The aim of this series is to determine at which share of Sb replaced by Bi the Debye temperature of MgAgSb (half-Heusler) reaches 187 K, within 1 K. Calculations with PET-OMAD-S in UPET are used to answer this. It should be noted that results can be obtained only at 0, 25, 50, 75 and 100 %.

The initial run was made at 25 % and produced 179 K. This value is too low, and a single run does not show in which direction to proceed. A second run was therefore made at 0 %, giving 186 K. The search is therefore complete, having required two runs in total.